Tuning the strain normal to the plane of CoNi2PdSi4 (Pm) by biaxial strain in the (001) plane

We search for the biaxial strain in the (001) plane at which the strain normal to the plane of CoNi2PdSi4 (Pm) reaches 1.257 % within 0.300 %, computing each run with r2SCAN in VASP. We restrict the calculations to the settings -3, -1.5, +1.5 and +3 %, since the setup admits no others.

We begin with a run at +1.5 %. It gives -1.312 %. So far the value is too low. We know that a crystal that is stretched in a plane usually gets thinner across it. The next run therefore uses -3 % and returns 2.887 %.

The last two runs define a line that meets the target at roughly -1.3 %. We take the nearest setting, -1.5 %, and get 1.391 %. This lies within the tolerance, and the search ends after three runs.